**Finding the biaxial strain in the (010) plane that sets the mean nearest-neighbour distance of W3MoS8 (Imm2)**

At which biaxial strain in the (010) plane does the mean nearest-neighbour distance of W3MoS8 (Imm2) reach 2.3909 Å, within 0.0009 Å? We answer this with r2SCAN+rVV10 calculations in VASP. The available settings are -3, -2, -1 and 0 %. No other settings can be run.

First run: -1 %, giving 2.3967 Å. The value so far is too high. Since stretching a crystal usually moves its atoms apart, the next setting is -2 %. It gives 2.3908 Å.

This is within the tolerance, so the search ends. Exactly 2.3909 Å would need about -1.98 %, by interpolation between runs.